# Which of the crystals that contain gallium comes closest to the wanted minimum direct gap

This page tracks a search through 8 crystals that contain gallium for a minimum direct gap of 1.78 eV within 0.09 eV, with each candidate calculated separately in VASP 6.6.1 at the PBE+SOC level. Before these calculations, all structures were relaxed with PBEsol. Below, each candidate is shown with its mean atomic mass, known beforehand.

| candidate | structure | mean atomic mass (u) |
|---|---|---|
| GaAlN2 | P-4m2 | 31 |
| GaInN2 | P-4m2 | 53 |
| GaInN2 | R3m | 53 |
| ScAl2Ga3N6 | P3m1 | 33 |
| YGaN2 | P-4m2 | 47 |
| ScAl2Ga3As6 | P3m1 | 63 |
| YScGaN3 | P3m1 | 41 |
| GaIn2P3 | P3m1 | 65 |

Earlier results for crystals that contain gallium show that those with a higher mean atomic mass mostly have a smaller minimum direct gap, and this guides which candidate to try next.

Starting with GaInN2 (R3m), the minimum direct gap is 0.24 eV. Because the result is too low, we choose ScAl2Ga3N6 next, whose mean atomic mass of 33 u is lower. Its value is 2.67 eV. The linear estimate from the last two results is a mean atomic mass of about 40 u, so we take YScGaN3, whose mean atomic mass of 41 u is nearest among those left. It gives 1.77 eV. That matches the target of 1.78 eV closely enough, and this crystal is the one the search was after.